# Searching films that contain oxygen for a chosen ionisation energy

The question was which of 15 films that contain oxygen reaches an ionisation energy of 7.42 eV within 0.10 eV, and we answered it by calculating one candidate at a time with PBE in Quantum ESPRESSO 7.5.

For each candidate the mean nearest-neighbour distance is already known from earlier calculations:

```
candidate        crystal structure                     film  mean nearest-neighbour distance (Å)
MgPbO2(100)                 P4/nmm                    8.0 Å                                2.071
TiSiO4(010)                   Cmmm                    6.4 Å                                1.794
LaYO3(010)                  P2_1/m                    7.6 Å                                2.224
Sr2ZrTiO6(100)                I4/m                    8.5 Å                                2.060
YIn3O6(0001)                     –   10 Å, Y at the surface                                2.120
Li6TeO6(10-11)                 R-3                   15.0 Å                                1.928
Ga3InO6(0001)                    –   9 Å, In at the surface                                1.934
Lu2Sc2SeO5(001)                  –  12 Å, Se at the surface                                2.173
MgO(110)                 rock salt                    9.0 Å                                2.048
Sr4Sb2O(100)                I4/mmm                    5.0 Å                                2.818
HfSiO4(010)                   Cmmm                    9.8 Å                                1.870
ZrHfO4(100)                  I-4m2                    6.0 Å                                1.998
ZrSiO4(001)                 I4_1/a                    8.0 Å                                1.742
HfO2(001)                 I4_1/amd                    7.9 Å                                2.068
Sr2HfO4(010)                  Pbam                   10.3 Å                                2.187
```

The choice is guided by earlier results for films that contain oxygen, in which a larger mean nearest-neighbour distance mostly came with a lower ionisation energy.

For LaYO3(010), the first candidate, the ionisation energy is 4.28 eV. This is too low, so we turned to a crystal with a smaller mean nearest-neighbour distance: ZrSiO4(001), whose mean nearest-neighbour distance is 1.742 Å, gives 7.38 eV. The target, 7.42 eV, is thus matched within the tolerance, and the search ends with this crystal after two runs.